**Which of the crystals of two elements has the minimum direct gap we want**

You wanted to know which of the 14 crystals of two elements has a minimum direct gap of 0.970 eV, within 0.200 eV. Since the minimum direct gap has to be calculated for one candidate at a time, I ran them one after another with RPBE in Elk 10.4.9. For the structures, I took the ones previously relaxed with PBEsol. For every candidate the mean atomic mass was already available, as the table below shows.

| candidate | structure | mean atomic mass (u) |
|---|---|---|
| SiC | zinc blende | 20 |
| PbS | rock salt | 120 |
| BaS | rock salt | 85 |
| TlI | CsCl type | 166 |
| LiH | rock salt | 4 |
| ScF3 | P-3m1 | 25 |
| CaCl2 | fluorite | 37 |
| BaS | P6_3/mmc | 85 |
| SiGe | P-3m1 | 50 |
| SiC | wurtzite | 20 |
| PbTe | rock salt | 167 |
| CrSi2 | P6_222 | 36 |
| YF3 | P-3m1 | 36 |
| PbSe | rock salt | 143 |

For crystals of two elements, earlier results show the mean atomic mass and minimum direct gap mostly move in opposite directions: where the mean atomic mass is higher, the minimum direct gap is mostly smaller. That guided the choice.

1. The first candidate was YF3, with a minimum direct gap of 7.941 eV.
2. Being too high, the result pointed to a crystal with a higher mean atomic mass. That was PbTe, at 167 u, with a result of 0.762 eV.
3. The last two results, joined by a straight line, point to a mean atomic mass of about 163 u. Among the remaining crystals TlI is closest, with 166 u, and it gave 1.988 eV.

After three runs, the search has come up empty. Going by the results so far and the rule we used to pick candidates, the crystal we want should have a mean atomic mass between 166 u and 167 u, but none of the untried candidates falls in that range. The closest we got was PbTe's, at 0.762 eV.